To find the biaxial strain in the (0001) plane that brings the volume per atom of VMoSe4 (P-6m2) to 20.027 Å³ within 0.040 Å³, a series of rev-vdW-DF2 calculations was run in VASP. Calculations are, however, available only at -2.25, -1.5, -0.75 and 0 %, so the answer must be drawn from these settings alone.

At 0 %, the calculation yields 20.258 Å³.

It is known that stretching a crystal usually gives it more volume. As the result obtained so far is too high, the search moves accordingly to -0.75 %, where the value is 20.018 Å³.

With the target met to within the tolerance, nothing further is required.

By interpolation, the setting that gives precisely 20.027 Å³ is about -0.722 %.